# Finding the biaxial strain in the (0001) plane at which InBPN (P3m1) reaches a target maximum zone-centre phonon frequency without LO shift

We sought the biaxial strain in the (0001) plane at which the maximum zone-centre phonon frequency without LO shift of InBPN (P3m1) reaches 942.95 cm⁻¹, within 1.00 cm⁻¹, using PBEsol calculations in GPAW. Within this study, runs can be made at -2.4, -1.6, -0.8 and 0 % and at no other setting.

A first calculation at 0 % results in 929.59 cm⁻¹. -1.6 % was tried next, because the first run, made at the end of the range of settings, gave a value that was too low and left candidates on one side only. It gave 942.53 cm⁻¹. The result agrees with the target of 942.95 cm⁻¹ within the tolerance, so the search stopped here.